The task is to find the strain along [001] under uniaxial stress that brings the mean nearest-neighbour distance of BaTiO3 (Amm2) to 2.0750 Å, within 0.0004 Å. Each run uses PET-OMat-S+D3(BJ) in UPET 0.3.1. Runs are possible at -1.5, -0.75, 0, +0.75 and +1.5 % only.

The first run, at +0.75 %, gives 2.0717 Å. The result lies below the target. A second run at +1.5 % shows the direction and gives 2.0695 Å. The last step went the wrong way, so the next run lies on the other side, at 0 %. It gives 2.0738 Å. A straight line through the last two runs reaches the target at about -0.42 %. The nearest available setting is -0.75 %, and it gives 2.0759 Å. Between the neighbouring settings -0.75 % and 0 % the result passes 2.0750 Å, yet neither setting reaches the tolerance. The search reports -0.75 % as the closest, with 2.0759 Å, and estimates from a straight line that the target lies at about -0.43 %.